From a pool of 13 films with (100) faces that contain oxygen, one candidate at a time is calculated with SCAN in VASP, with the goal of finding an electron affinity of 7.158 eV to within 0.200 eV. The crystal structures had previously been relaxed with PBEsol. Earlier calculations provide the band gap for every candidate, as summarised in the following table.

```
candidate         crystal structure                    film  band gap (eV)
HfO2(100)                    Pca2_1                  10.4 Å          4.568
ZrGeO4(100)                    Cmmm                  13.1 Å          1.599
KIO3(100)                    P2_1/m                   8.3 Å          3.825
TiO2(100)                      C2/m                   5.8 Å          3.763
GeSnO4(100)                    Cmmm                  12.9 Å          1.102
Bi2SO2(100)                  I4/mmm                   7.6 Å          1.821
Zr3S2O4(100)                      –   8 Å, S at the surface          1.683
ZrO2(100)                         –   8 Å, O at the surface          4.037
Al2O3(100)                     C2/m                  11.5 Å          5.148
La3Ga3Se2O7(100)                  –  8 Å, Se at the surface          1.481
BaBiBrO2(100)                  I4mm                   8.1 Å          2.268
SiO2(100)                  P4_12_12                   5.0 Å          6.366
GaPO4(100)                      I-4                   9.9 Å          3.733
```

Among films with (100) faces that contain oxygen, previous calculations show that a larger band gap generally accompanies a smaller electron affinity. The selection is informed by this correlation.

GaPO4(100) is calculated first and gives 5.167 eV.

Since the result lies below the target, the next candidate should have a smaller band gap. The choice is Zr3S2O4(100) (1.683 eV), giving 5.190 eV.

With the value too low, a smaller band gap is sought, and GeSnO4(100) (1.102 eV) is selected. It returns 7.246 eV.

Agreement with 7.158 eV is achieved within the tolerance, identifying this crystal as the one sought.